To find a substitution energy of 0.807 eV within 0.050 eV among 12 indium-doped crystals, the candidates are calculated one by one with PET-OMat-S in UPET. Earlier calculations provide the change in volume per atom for all candidates. These values are collected below.

| candidate | crystal structure | defect | change in volume (%) |
|---|---|---|---|
| Al | I4/mmm | In-doped, cell of 36 atoms | 2.0 |
| Mg4ZnO5 | Immm | In-doped, cell of 50 atoms | 2.3 |
| Si4SnC5 | P3m1 | In-doped, cell of 40 atoms | 0.0 |
| MgZn2CdS4 | R3m | In-doped, cell of 32 atoms | 1.8 |
| AlSb | zinc blende | In-doped, cell of 32 atoms | 1.1 |
| CoNiSi4 | R-3m | In-doped, cell of 24 atoms | 3.7 |
| Mg3Pb3SeS5 | P3m1 | In-doped, cell of 48 atoms | −0.7 |
| SiGe | P-6m2 | In-doped, cell of 36 atoms | 1.7 |
| Cu2AgSn | P-6m2 | In-doped, cell of 32 atoms | 0.1 |
| Ag4SnBi | F-43m | In-doped, cell of 24 atoms | −0.7 |
| Cd5Te4S | R3m | In-doped, cell of 30 atoms | 0.6 |
| Si5Ge | P-3m1 | In-doped, cell of 48 atoms | 1.1 |

Among indium-doped crystals, a larger change in volume per atom mostly goes with a higher substitution energy, according to earlier results. The search makes use of this.

1. The search starts with In-doped CoNiSi4, whose substitution energy comes out as 1.361 eV.
2. This result is too high, so the next candidate has a smaller change in volume per atom: In-doped Mg4ZnO5, with 2.3 %. It gives 1.956 eV.
3. The result for In-doped Mg4ZnO5 moved away from the target, against the rule of thumb, so the change in volume per atom does not account for everything. The search continues. To bring the value down, the next candidate is In-doped Si4SnC5, with a smaller change in volume per atom of 0.0 %. Its result is 0.823 eV.

This crystal matches the target 0.807 eV, so the search stops here after three runs.